**Locating a crystal of required net spin moment per atom among crystals that contain vanadium**

Among 11 crystals that contain vanadium we look for a crystal whose net spin moment per atom is 0.227 μB to within 0.030 μB. Each candidate is calculated separately with PBEsol, using FLEUR. For each candidate, the table lists the density of states near the Fermi level obtained in earlier calculations.

| candidate | structure | DOS within 0.2 eV of the Fermi level (states/eV per atom) |
|---|---|---|
| VCo2Sn | Heusler | 1.206 |
| LaVO3 | cubic perovskite | 0.541 |
| Sr2VReS6 | Fm-3m | 0.524 |
| ZrVN2 | P4/mmm | 0.730 |
| KVCuN2 | P-4m2 | 0.398 |
| VPt3 | Cu3Au type | 1.066 |
| V2SbTe | P-6m2 | 0.775 |
| TaVP2 | P4/mmm | 0.936 |
| LaVN2 | P4/mmm | 1.025 |
| VPbO3 | cubic perovskite | 0.354 |
| NbVO4 | Cmmm | 0.563 |

Earlier results for crystals that contain vanadium show that those with a higher density of states near the Fermi level mostly have a larger net spin moment per atom. This guides the choice of candidates. The calculation for VPt3, the first candidate, gives a net spin moment per atom of 0.310 μB. This is too high, so a crystal with a lower density of states near the Fermi level is taken next: TaVP2, with 0.936 states/eV per atom. It gives 0.214 μB. The search ends here after two runs: this crystal meets the target.